The task: among 10 single layers, find one with an ionisation energy of 8.0 eV, within 0.1 eV. Each candidate is calculated in turn with PBE in VASP. All structures come from an earlier relaxation with PBEsol.

Each candidate has a known band gap. These values come from earlier calculations and are listed below.

| candidate | band gap (eV) |
|---|---|
| GaInS2 | 2.14 |
| AlHO2 | 4.27 |
| ZrHfSe3S | 0.42 |
| PtSnSeS3 | 1.00 |
| GeSnSb4Te6Se2 | 0.54 |
| NaNbCl6 | 2.38 |
| AlPS4 | 2.13 |
| GeSnSe4 | 0.26 |
| SnSO4 | 4.42 |
| Na2ReIBr5 | 1.09 |

We can use a trend here. Earlier results for single layers show that the ionisation energy is mostly higher where the band gap is larger. This points to the next candidate.

1. Candidate one is AlPS4. Its calculated ionisation energy is 6.2 eV.
2. This falls short. A larger band gap should help, so SnSO4 is tried. Its band gap is 4.42 eV, its result 8.0 eV.

Close enough. This is the crystal with a result near 8.0 eV, and no more candidates are needed.